The task is to find the biaxial strain in the (0001) plane at which the volume per atom of WSe2 (P6_3/mmc) reaches 18.849 Å³, within 0.030 Å³. Calculations with GFN1-xTB in tblite answer this. Calculations are available only at -1, -0.5, 0, +0.5 and +1 %.

At +0.5 %, the first run gives 19.012 Å³. A result that is too high calls for a change of setting. The change is chosen because stretching a crystal usually gives it more volume. 0 % is taken next. It yields 18.850 Å³. The target of 18.849 Å³ is reached within the tolerance. The search ends after two runs.